Density of MgZn3CdO5 (R3m) as a function of biaxial strain in the (10-10) plane

The question is: what biaxial strain in the (10-10) plane brings the density of MgZn3CdO5 (R3m) to 5.067 g/cm³, to within 0.010 g/cm³? The calculations use PBE in VASP. For this question, the set of allowed settings is fixed: -3, -1.5, 0, +1.5 and +3 %.

The first setting tried is -3 %, which gives 5.347 g/cm³. The next run uses 0 % and gives 5.197 g/cm³. This choice follows from two facts: the value so far is too high, and stretching a crystal usually lowers its density. The linear estimate from the last two runs is about +2.6 %. At +3 %, the nearest available setting, the result is 5.062 g/cm³. This lies within the tolerance around the target, and the search is complete after three runs.